Using the unnamed code and PBE, we search for the share of In replaced by Sc at which InAlN2 (P3m1) reaches a lattice parameter a of 3.3461 Å within 0.0020 Å. Calculations are available only at the following settings: 0, 33.3, 66.7 and 100 %.

The first run, at 33.3 %, gives 3.3398 Å. Because the result is too low and one run gives no direction, we add a run at 100 %, which yields 3.3162 Å. Next, a straight line through the two latest points suggests about 15 %. The nearest available choice, 0 %, yields 3.3471 Å. This is within the tolerance, so the search ends.